The question addressed is which biaxial strain in the (0001) plane brings the density of AlAuO2 (P6_3/mmc) to 9.353 g/cm³, within 0.010 g/cm³. Answers are obtained from SevenNet-0 calculations carried out in SevenNet. Within this study, a crystal can be evaluated at -1, -0.5, 0, +0.5 and +1 % only.

The search begins at 0 %, where the result is 9.222 g/cm³. So far the value is too low. It is known that stretching a crystal usually lowers its density. The search therefore moves to −1 %, and the result is 9.359 g/cm³.

The target of 9.353 g/cm³ is thereby met within the tolerance, and the search stops here. An interpolation between runs places the exact value of 9.353 g/cm³ at approximately −0.956 %.